The question considered here is which of 10 crystals that contain tellurium reaches an effective hole mass of 0.42 mₑ to within 0.02 mₑ. Calculations in GPAW 26.7.0 with PBEsol address it, candidate by candidate. Prior to these calculations, the crystal structures were relaxed with PBE.

Earlier calculations provide the minimum direct gap for every candidate. These values are collected below.

| candidate | minimum direct gap (eV) |
|---|---|
| MgZn2HgTe4 (P-4m2) | 0.61 |
| Li3TaTe4O12 (P1) | 3.11 |
| Mg2ZnTe2S (P3m1) | 0.49 |
| CdPb3Te3S (Pmm2) | 0.91 |
| Mg2Cd2TeSe3 (Pmm2) | 0.89 |
| Zn3CdTe4 (P3m1) | 0.68 |
| Ge6SnTe6Se (Cm) | 0.43 |
| CdHg5Te6 (C2) | 0.66 |
| InTlTe2 (I4/mcm) | 0.65 |
| BaZrAg2Te4 (Cmm2) | 1.50 |

As earlier results for crystals that contain tellurium show, those with a larger minimum direct gap mostly have a larger effective hole mass as well, and this relationship informs the order in which candidates are examined.

The first candidate is Mg2Cd2TeSe3, with an effective hole mass of 0.61 mₑ. To lower the result, a candidate with a smaller minimum direct gap is selected, namely CdHg5Te6 (0.66 eV). It yields 0.57 mₑ. The result is above the target, which points to a crystal with a smaller minimum direct gap. For Mg2ZnTe2S, with a minimum direct gap of 0.49 eV, the value obtained is 0.34 mₑ. The straight line defined by the last two results reaches the target at a minimum direct gap of approximately 0.55 eV. The next calculation is therefore made for MgZn2HgTe4, whose minimum direct gap of 0.61 eV is closest, and gives 0.16 mₑ. Against the expected tendency, MgZn2HgTe4 takes the value further from the target. Evidently, the minimum direct gap does not determine the outcome on its own. Since the result falls short of the target, the next candidate is chosen with a larger minimum direct gap. This is InTlTe2, with a minimum direct gap of 0.65 eV, and its calculation yields 0.42 mₑ. This crystal is therefore the one that was sought, and the search ends after five runs.